I wanted to find the strain along [001] under uniaxial stress at which HfSeS (P2/m) has a volume per atom of 22.859 Å³ (tolerance 0.010 Å³), so I ran UPET with PET-OMat-S+D3(BJ) at several settings. Any run I do has to be at one of -1, -0.5, 0, +0.5 and +1 %, as no other settings are possible.

At 0 %, the first result was 23.006 Å³. The value so far was too high. Since stretching a crystal usually gives it more volume, I knew which side to go to, and the next run at -1 % gave 22.861 Å³. That meets the target: at -1 % the value is 22.861 Å³. It took two runs in all.